A target band gap among crystals that contain magnesium

The goal is a band gap of 2.75 eV, with a tolerance of 0.10 eV, among 14 crystals that contain magnesium. We work through them one by one with PBE calculations in VASP.

Here's the mean atomic mass of each candidate, known before we start.

| candidate | mean atomic mass (u) |
|---|---|
| MgPb4Se2S3 (Cm) | 111 |
| MgZn3Se4 (Pm-3m) | 67 |
| Y2MgNiCu (Cmmm) | 65 |
| Mg3Cd5Te8 (Pm) | 103 |
| Mg3Se2S (I-4m2) | 44 |
| Mg3ZnO4 (P2_1/m) | 25 |
| MgGeN2 (Pna2_1) | 31 |
| Mg3B2S6 (Pnnm) | 26 |
| Mg14ZnSn (Amm2) | 33 |
| CaMg4Zr (P-6m2) | 38 |
| MgCd (CsCl type) | 68 |
| MgZn2Cd2Te5 (C2/m) | 102 |
| Mg6Te2SeS3 (P31m) | 48 |
| Mg2SiO4 (P6_3mc) | 20 |

We can lean on what is known for crystals that contain magnesium. There, those with a higher mean atomic mass have mostly shown a smaller band gap, and this guides the choice.

First we calculate Mg3Cd5Te8. The result is 1.13 eV.

We're under the target, so the next candidate should have a lower mean atomic mass. Y2MgNiCu has 65 u, and it comes out at 0.00 eV.

The rule of thumb doesn't hold for Y2MgNiCu: the result got further from the target, so other things matter besides the mean atomic mass. We're under the target, so the next candidate should have a lower mean atomic mass. Mg2SiO4 has 20 u, and it comes out at 2.78 eV.

That is within the tolerance, so this crystal is the one we were looking for, found after three runs.